Reaching a chosen volume per atom in BaHf2PbO6 (P4/mmm) by adjusting pressure

We want to find the pressure at which BaHf2PbO6 (P4/mmm) attains a volume per atom of 14.212 Å³, to within 0.030 Å³. This is done with a series of calculations using MACE-MPA-0+D3(BJ) in MACE. Runs can be made at 0, 2.5, 5 and 7.5 GPa, but not at values in between or beyond these.

At 5 GPa, the initial run gives a value of 14.018 Å³. The result up to this point is too low. It is known that pressure lowers the volume per atom, so the setting has to be shifted accordingly, and with 0 GPa the calculation gives 14.403 Å³. A straight line through the last two runs reaches the target at about 2.5 GPa. The nearest available setting is 2.5 GPa, and there the result is 14.204 Å³. The result is close enough to the target value of 14.212 Å³ to fall within the tolerance, and the search is complete after three runs.